The search covers 11 crystals that contain tellurium, looking for a band gap of 2.32 eV within 0.04 eV, and each candidate is calculated individually with PBEsol0 in VASP 6.6.1. Before these calculations, all structures had been relaxed with PBEsol. Each candidate comes with a known mean atomic mass, listed here.

```
candidate,structure,mean atomic mass (u)
Ba4TeS3,Pm-3m,96.64
Zn8Cd2TeSeS8,Pm,60.55
Cd3HgTe3Se,R3m,124.95
HgPb3Te3Se,R3m,160.50
Mg6Te4SeS,C2/m,63.94
ZnHg2Te3,I-4m2,141.56
Bi4TeSeO4,Cmmm,110.65
Pb2TeSe,P3m1,155.24
Cd2TeSe,P3m1,107.85
ZnCd2Te3,I-4m2,112.17
ZnCdTe2,P-4m2,108.25
```

Earlier results for crystals that contain tellurium show that those with a higher mean atomic mass mostly have a smaller band gap, which helps guide the choice of the next candidate.

The first candidate is Cd2TeSe, and its band gap comes out at 1.66 eV. As the result lies below the target, the search continues with Mg6Te4SeS, where the mean atomic mass is lower at 63.94 u, and obtains 1.79 eV. The result is too low, so a crystal whose mean atomic mass is lower comes next. That is Zn8Cd2TeSeS8 (60.55 u), which gives 2.30 eV. Since this meets the target value 2.32 eV, the search is finished.